This section searches for the pressure at which ZrN (rock salt) has a lattice parameter a of 4.5224 Å, within 0.0020 Å. The runs use PBEsol in VASP 6.6.1. At present, the runs are limited to 0, 2, 4, 6 and 8 GPa.

At 0 GPa, the starting run gives 4.5544 Å.

It is known that pressure usually shortens the lattice parameters. With the current value too high, the next setting is 4 GPa, and it gives 4.5326 Å.

The last two runs, joined by a straight line, point to about 5.9 GPa. The nearest setting available is 6 GPa, and it gives 4.5222 Å.

This is within the tolerance, so the search ends here.